### Finding the pressure that gives AlGaIn6N8 (Pm) a chosen lattice parameter a

Target: a lattice parameter a of 5.9982 Å for AlGaIn6N8 (Pm), within 0.0090 Å, reached by adjusting the pressure. Method: PBE, in VASP. We can perform runs at 0, 3, 6, 9 and 12 GPa, but at no other settings.

Starting at 0 GPa, the result is 6.0246 Å.

The value so far is too high. Since pressure usually shortens the lattice parameters, the next run moves to 6 GPa, which gives 5.9360 Å.

The last two runs, joined by a straight line, point to roughly 1.8 GPa. The closest setting that can be used is 3 GPa, and it yields 5.9782 Å.

The target of 5.9982 Å lies between the results for 0 GPa and 3 GPa, which are neighbouring settings, but neither result is within the tolerance. The closest is 3 GPa, with 5.9782 Å. A straight line between the two results reaches the target at about 1.7 GPa.